**A target uniaxial stress for BaAlGeH (P3m1) and the strain along [0001] under uniaxial stress that yields it**

The task is to find the strain along [0001] under uniaxial stress at which BaAlGeH (P3m1) has a uniaxial stress of −0.859 GPa. A deviation of 0.090 GPa is allowed. Each run uses PBE in VASP 6.6.1. The calculations can be done only at -1.6, -0.8, +0.8 and +1.6 %.

At +1.6 %, the first run gives 0.878 GPa. So far the result is too high. Since more stretching needs more tensile stress, we move to +0.8 %. The result is 0.434 GPa. Draw a straight line through the last two results. It meets the target near −1.53 %. The closest setting we can use is −1.6 %, which gives −0.911 GPa. The result agrees with −0.859 GPa within the tolerance. The search ends after three runs.